**Search over pressure for a specified minimum direct gap of KTaS3 (R3m)**

This entry records a search for the pressure at which KTaS3 (R3m) has a minimum direct gap of 1.60 eV, to within 0.02 eV. All runs use r2SCAN in GPAW 26.7.0. Only the settings 0, 2, 4, 6 and 8 GPa were available for the calculations.

The series began at 4 GPa, with a result of 1.74 eV. The value exceeds the target, and one run alone does not indicate the direction. A second run at 8 GPa gave 1.55 eV. The runs at 4 GPa and 8 GPa fall on either side of the target. The next calculation, at 6 GPa, gave 1.64 eV. The target of 1.60 eV is bracketed by the results for 6 GPa and 8 GPa, which are neighbours among the available settings. Both miss the tolerance, so no setting is accepted. The result for 6 GPa is the closest, at 1.64 eV. By linear interpolation the target would be reached at about 6.9 GPa.